Which of 11 crystals of space group P3m1 has a Debye temperature of 212.04 K, within 10.00 K? We calculate the Debye temperature one candidate at a time with PET-OMAD-S in UPET 0.3.1. The following table gives the volume per atom of the candidates, taken from earlier calculations.

| candidate | volume per atom (Å³) |
|---|---|
| ZrHfNbN3 | 11.2 |
| MgZnO2 | 11.9 |
| TiTa2MoC2 | 13.0 |
| SiSn7 | 32.7 |
| Al3CuPt | 15.3 |
| Al2PN | 15.0 |
| Ga2PN | 15.5 |
| In2PN | 20.2 |
| MgSiAs2 | 23.9 |
| InCuSe2 | 24.0 |
| GaInAsP3 | 22.4 |

Among crystals of space group P3m1, a larger volume per atom mostly goes with a lower Debye temperature, according to earlier results. This guides which candidate we try.

1. First comes MgSiAs2, with a result of 255.02 K.
2. This is too high, so we move to a crystal with a larger volume per atom: InCuSe2, with 24.0 Å³. It gives 207.26 K.

This crystal matches the target of 212.04 K, and the search ends.